**Locating a chosen formation energy among crystals that contain gallium**

The task is to find, among 13 crystals that contain gallium, one whose formation energy is -0.3918 eV/atom within 0.0600 eV/atom. Candidates are calculated one by one with r2SCAN, using VASP.

Values of the volume per atom, known from earlier calculations, are available for all candidates and are gathered below.

| candidate | structure | volume per atom (Å³) |
|---|---|---|
| AlGa3Bi3P | Pmm2 | 28.681 |
| Ga5As2P2N | R3m | 19.415 |
| SrCaGaSbO6 | I-4 | 11.902 |
| GaAlN2 | P3m1 | 10.916 |
| Ga3In2Sb5 | Imm2 | 31.288 |
| La2Ga8Co | P4/mmm | 19.715 |
| AlGaInN3 | P6_3mc | 12.427 |
| Al2Ga2AsN3 | Cm | 13.471 |
| AlGa2As2N | Cm | 18.245 |
| AlGa2In2P5 | R3m | 22.433 |
| GaBAsN | Pmm2 | 13.588 |
| Ga2Cd3SnO8 | Cm | 12.780 |
| Ga2SbAs | P3m1 | 25.805 |

In the search that follows, one guide is the trend seen earlier for crystals that contain gallium: where the volume per atom is larger, the formation energy is mostly higher as well. A first calculation, for Al2Ga2AsN3, yields a formation energy of -0.6799 eV/atom. This is too low, so a crystal with a larger volume per atom comes next: AlGa2As2N, with 18.245 Å³. It gives -0.4713 eV/atom. Fitting a straight line to the last two results gives about 20.064 Å³ as the volume per atom for the target. With 19.715 Å³, La2Ga8Co is the nearest candidate left, and it comes out at -0.4286 eV/atom. Since this falls within the tolerance, the search is complete and this crystal is the answer.